To find which of 11 crystals of space group C2/c that contain fluorine has a volume per atom within 0.1 Å³ of 11.5 Å³, I calculated the candidates in turn with PBE+U, using VASP.

Here are the candidates with their mean atomic mass, which I had beforehand:

<table>
<tr><th>candidate</th><th>mean atomic mass (u)</th></tr>
<tr><td>Cr2SeO4F2</td><td>32</td></tr>
<tr><td>CsFeCuF6</td><td>41</td></tr>
<tr><td>BaMnInF7</td><td>44</td></tr>
<tr><td>NiSnF4</td><td>42</td></tr>
<tr><td>SrInFeF7</td><td>39</td></tr>
<tr><td>LiCrFeF6</td><td>25</td></tr>
<tr><td>KCoCu2F7</td><td>33</td></tr>
<tr><td>NaFe2PbF9</td><td>39</td></tr>
<tr><td>CoAg2F5</td><td>46</td></tr>
<tr><td>CaMnInF7</td><td>34</td></tr>
<tr><td>SrMnInF7</td><td>39</td></tr>
</table>

For crystals of space group C2/c that contain fluorine, previous results suggest that a higher mean atomic mass tends to mean a larger volume per atom, and I picked candidates accordingly.

1. First up was SrInFeF7, at 14.1 Å³.
2. The result exceeded the target, and a candidate with a lower mean atomic mass was chosen, Cr2SeO4F2 at 32 u. This gave 13.7 Å³.
3. That was too high. I tried LiCrFeF6 next, with a mean atomic mass of 25 u, which is lower, and found 11.5 Å³.

So this one fits, and I did not need to look further.